At what share of N replaced by C does the lattice parameter a of InAlN2 (P3m1) reach 3.2885 Å, to within 0.0010 Å? We answer this with r2SCAN calculations in VASP 6.6.1. Since calculations could be done at 0, 5.56, 12.5 and 25 % only, the question must be answered among these values.

A first calculation at 12.5 % yields 3.3044 Å. The value is above the target. With only one point we cannot tell the direction, so we try 5.56 % as well, which gives 3.3061 Å.

This went the wrong way, and the next run is therefore at 25 %, on the opposite side, giving 3.2889 Å. The result is therefore acceptable and no further runs are needed.

All of the calculations mentioned so far appear below, listed in the order in which they were run.

```
share replaced (%)   a (Å)
12.5                3.3044
5.56                3.3061
25                  3.2889
```